A crystal with a volume per atom of 22.789 Å³, within 0.800 Å³, was searched for among 11 crystals of the CsCl type. To this end, the volume per atom was computed with MACE, using MACE-MPA-0, for one candidate at a time. For each candidate, the mean atomic mass is already known and is given in the table below.

\begin{tabular}{lr}
\hline
candidate & mean atomic mass (u) \\
\hline
CsBr & 106.41 \\
TiGa & 58.80 \\
TlBr & 142.14 \\
TiNi & 53.28 \\
HfCu & 121.02 \\
AlIr & 109.60 \\
TiTa & 114.41 \\
VW & 117.39 \\
TiCo & 53.40 \\
GaSb & 95.74 \\
LiPd & 56.68 \\
\hline
\end{tabular}

For crystals of the CsCl type, earlier results indicate that the volume per atom is mostly larger when the mean atomic mass is higher. This relation was applied in selecting the candidates.

A value of 13.468 Å³ was obtained for the first candidate, LiPd.

The result lay below the target. Accordingly, a candidate with a higher mean atomic mass was selected, namely GaSb (95.74 u), which gave 23.015 Å³.

Since this result lies within the tolerance, the search was concluded with this crystal.